Which of these 8 crystals of space group R32 has a band gap of 0.94 eV, give or take 0.09 eV? We go through them one by one, computing the band gap with r2SCAN in GPAW.

To start with, this is the formation energy of each candidate from earlier calculations:

| candidate | formation energy (eV/atom) |
|---|---|
| Ba3Al3Si2Ge | -0.498 |
| SrTiBi2O6 | -1.996 |
| TaNb2N3 | -1.342 |
| HfNb5N6 | -1.406 |
| BaTiAl2O6 | -2.895 |
| IrRu5 | -0.038 |
| CaTiAl2O6 | -3.113 |
| SrTiAl2O6 | -3.041 |

Earlier results for crystals of space group R32 show that a higher formation energy mostly goes with a smaller band gap, and we use that to pick the next candidate.

First up is SrTiAl2O6, which gives 2.18 eV. The value lies above the target. A crystal with a higher formation energy should help, so HfNb5N6 (-1.406 eV/atom) is next, giving 0.00 eV. A straight line through the last two results puts the target at a formation energy of about -2.111 eV/atom. Among the candidates left, SrTiBi2O6 comes nearest with -1.996 eV/atom, and it gives 0.90 eV. That settles it: this crystal is the one we were looking for.